Which of the crystals of three elements has the wanted transverse speed of sound

Calculations with MACE-MPA-0 in MACE, one candidate at a time, should find which of 13 crystals of three elements has a transverse speed of sound of 4.664 km/s within 0.100 km/s.

For each candidate, the volume per atom is already known from earlier calculations:

```
candidate	structure	volume per atom (Å³)
Ti3CrN4	Pm-3m	9.206
Co2BrN	P3m1	13.626
CoIrRu	Imm2	13.200
ZrMoSi4	P2	14.978
NiAgPt2	R-3m	15.000
VCoAs2	Pmn2_1	14.674
Zn3CuO4	Cm	12.314
Co2NiPt	R3m	12.527
Li2VSe2	P-4m2	21.370
Ge3N2O3	Cmc2_1	11.297
Y3AlO	Pm-3m	21.557
W2MoN3	Amm2	9.846
PdPtS2	P2/m	19.192
```

Earlier results for crystals of three elements show that those with a larger volume per atom mostly have a lower transverse speed of sound, and this guides the choice of the next candidate. The first candidate, Co2NiPt, gives 2.818 km/s. The value falls short, so the search moves to a smaller volume per atom. Ti3CrN4, at 9.206 Å³, returns 4.689 km/s. The crystal thus fulfils the condition, and the search ends after two runs.